Target: a band gap of 1.883 eV, within 0.009 eV, for B2PN (Pmm2). Setting varied: pressure. Method: mBJ in VASP 6.6.1. All calculations use structures previously relaxed with rev-vdW-DF2. Calculations are available only at 0, 0.5, 1 and 1.5 GPa.

The search starts at 0 GPa, which gives 1.941 eV.
An extreme setting was tried first and returned a value above the target. The search continues on the one side left, with 0.5 GPa, which gives 1.880 eV.
Result: 0.5 GPa, giving 1.880 eV, which meets the target after two runs.